To establish the biaxial strain in the (0001) plane that gives NiPd (R-3m) a volume per atom of 13.31 Å³ (tolerance 0.02 Å³), a series of MEAM calculations was performed with LAMMPS. Runs are available at -1.5, -0.75, 0, +0.75 and +1.5 % and at no other settings.

The first calculation, at -1.5 %, gave 12.95 Å³. It is known that stretching a crystal usually gives it more volume. With the current value too low, the search moved to -0.75 %, where the result was 13.07 Å³. The last two results, joined by a straight line, point to about +0.75 %. A calculation at the nearest available setting, +0.75 %, gave 13.30 Å³. The result is within the tolerance, and no further runs were needed. In total the search took three runs.